Question: at which strain along [111] under uniaxial stress does the uniaxial stress of BaSrTi2O6 (Fm-3m) reach -3.70 GPa, within 0.70 GPa? Calculations with CHGNet 0.3.0 in the chgnet package answer it. Runs are possible only at -3, -1.5, +1.5 and +3 %.

At +1.5 %, the first run gives 3.23 GPa. Because more stretching needs more tensile stress, a value that is too high points to -3 % as the next setting. It gives -7.21 GPa. From the last two runs, a straight line points to about -1.5 %. Running at the nearest setting, -1.5 %, gives -3.34 GPa. With this result inside the tolerance, the search is complete.